Using PET-OMat-S in UPET, we calculate the mean nearest-neighbour distance of 11 crystals of space group Cm one after another until one reaches 2.625 Å within 0.020 Å.

The following table gives the mean atomic mass of each candidate, available before the search.

| candidate | mean atomic mass (u) |
|---|---|
| NbPdW2Si5 | 79 |
| ZrTi7N4 | 40 |
| Ni3Sn3Sb | 93 |
| NaGaHg2Se3S | 95 |
| Mg4BeCdTe6 | 82 |
| Cd4Se3S | 90 |
| Y2Sc3InN6 | 43 |
| Al6Pt6W | 117 |
| Co2SbAs | 79 |
| In6Bi2Sb3P | 125 |
| Ga3In2SbAs4 | 86 |

Among crystals of space group Cm, a higher mean atomic mass mostly goes with a larger mean nearest-neighbour distance in earlier results. We use this trend to choose the next candidate. The first candidate, Mg4BeCdTe6, gives 2.672 Å. This is too high, so we turn to a crystal with a lower mean atomic mass: NbPdW2Si5, with 79 u, gives 2.611 Å. This crystal is the one sought, and the search ends.